We want the biaxial strain in the (001) plane at which TaN (I4_1md) has a band gap of 0.586 eV, give or take 0.010 eV, and find it with AM05 in Elk. The geometries used here come from an earlier relaxation with r2SCAN. The set of possible runs is fixed: -2, -1, 0, +1 and +2 %.

Starting at 0 %, the result is 0.542 eV. This is below the target. With only one point, the direction is not yet clear, so we try −2 % next, which gives 0.427 eV.

Drawing a straight line through the last two results puts the target at roughly +0.8 %. We therefore run at +1 %, the closest setting available, and get 0.591 eV. This meets the target of 0.586 eV within the tolerance, so no further runs are needed.